### Target density within crystals of space group Cm

Candidates are calculated one after another until one has a density of 7.21 g/cm³, within 0.06 g/cm³. The pool holds 10 crystals of space group Cm. The method is r2SCAN in VASP 6.6.1.

The table gives the known mean atomic mass for every candidate.

| candidate | mean atomic mass (u) |
|---|---|
| TaNbAl2O8 | 38.0 |
| Sc5InN6 | 35.3 |
| Ge2Sn2TeSe3 | 93.4 |
| MgZnAl4O8 | 23.3 |
| Nb3Te5Se | 110.6 |
| In2AsP | 83.9 |
| Ge2SnTe2Se | 99.7 |
| AlGa5As6 | 68.8 |
| AlGa2As2P | 57.9 |
| Al2GaInO6 | 33.5 |

This search draws on earlier results for crystals of space group Cm. In those, the density was mostly higher when the mean atomic mass was higher. The next candidate is chosen accordingly. For AlGa5As6, the first candidate, the density is 5.01 g/cm³. The result falls short. Next comes Ge2SnTe2Se, with a higher mean atomic mass of 99.7 u. The calculation gives 5.84 g/cm³. The target is higher. Hence Nb3Te5Se is tried, whose mean atomic mass is higher at 110.6 u. Its value is 7.19 g/cm³. With this result the search is complete after three runs. This crystal is the answer.